Here there are 10 crystals that contain oxygen, and the goal is the one whose minimum direct gap comes to 3.715 eV, within 0.200 eV. Each candidate is calculated separately with LDA, using CP2K. The geometries used here come from an earlier relaxation with PBE.

For every candidate the mean atomic mass is already known, and here it is:

```json
[
  {"candidate": "KAs4IO6", "structure": "P6/mmm", "mean atomic mass (u)": 47},
  {"candidate": "TiSi3O8", "structure": "C2/m", "mean atomic mass (u)": 22},
  {"candidate": "KAlMo2O8", "structure": "P-3m1", "mean atomic mass (u)": 32},
  {"candidate": "AlPO4", "structure": "P3_121", "mean atomic mass (u)": 20},
  {"candidate": "LaGaO3", "structure": "R-3c", "mean atomic mass (u)": 51},
  {"candidate": "NaYZr2O6", "structure": "Amm2", "mean atomic mass (u)": 39},
  {"candidate": "SiO2", "structure": "Pna2_1", "mean atomic mass (u)": 20},
  {"candidate": "MgZn4O5", "structure": "I-4m2", "mean atomic mass (u)": 37},
  {"candidate": "ScAlGaInO6", "structure": "R3", "mean atomic mass (u)": 35},
  {"candidate": "CdSnO3", "structure": "R-3", "mean atomic mass (u)": 56}
]
```

What guides the choice is a trend in earlier results for crystals that contain oxygen: where the mean atomic mass is higher, the minimum direct gap is mostly smaller.

The first candidate is KAs4IO6, with a minimum direct gap of 2.607 eV.

The value is too low. The next choice is therefore NaYZr2O6, which has a lower mean atomic mass of 39 u, and its result is 3.693 eV.

So this is the crystal we were looking for.